Calculations with PBEsol in VASP are used to find out at which biaxial strain in the (001) plane the density of HfTa2Nb2N5 (I4mm) equals 12.490 g/cm³, to within 0.020 g/cm³. Runs are available only at the following settings: -0.75, 0, +0.75 and +1.5 %.

A first run is made at 0 %. It gives 12.353 g/cm³. The current result is too low. Since stretching a crystal usually lowers its density, the next setting is chosen on the side that corrects this, which is -0.75 %. It gives 12.496 g/cm³. That is close enough to the target of 12.490 g/cm³, and the search stops after two runs. From an interpolation between the calculated runs, the value of exactly 12.490 g/cm³ corresponds to about -0.719 %.